Target: a maximum zone-centre phonon frequency without LO shift of 175.6 cm⁻¹, within 30.0 cm⁻¹, among 15 crystals of space group P3m1. Each candidate is calculated separately with SevenNet-0 in SevenNet. Earlier calculations give the volume per atom of every candidate, listed below.

| candidate | volume per atom (Å³) |
|---|---|
| AlGaInN3 | 12.758 |
| Ti2NbAlC2 | 13.136 |
| TiNbMoN3 | 10.297 |
| InNiAg | 16.478 |
| Pb6TeSe5 | 38.588 |
| Zn4SiGeO8 | 11.421 |
| Ga3As2P | 22.716 |
| YScInN3 | 13.042 |
| CdSn2Te2Se | 29.501 |
| CsLiSO | 26.683 |
| YScAlN3 | 11.603 |
| TiWN | 11.945 |
| AlGaBAs3 | 19.995 |
| MgZnO2 | 12.310 |
| Al6NiCuPt2 | 15.406 |

The choice leans on earlier results for crystals of space group P3m1, where a larger volume per atom has mostly meant a lower maximum zone-centre phonon frequency without LO shift. First candidate: Al6NiCuPt2. Its maximum zone-centre phonon frequency without LO shift comes out at 317.7 cm⁻¹. Too high. Going to a larger volume per atom, I picked AlGaBAs3 (19.995 Å³), which gives 534.4 cm⁻¹. With AlGaBAs3, the result moved off target despite its volume per atom. The search goes on. A crystal with a larger volume per atom is needed because the last value is too high. The choice falls on CdSn2Te2Se (volume per atom 29.501 Å³), which gives 157.1 cm⁻¹. This result fits, so this crystal is the answer and the search ends.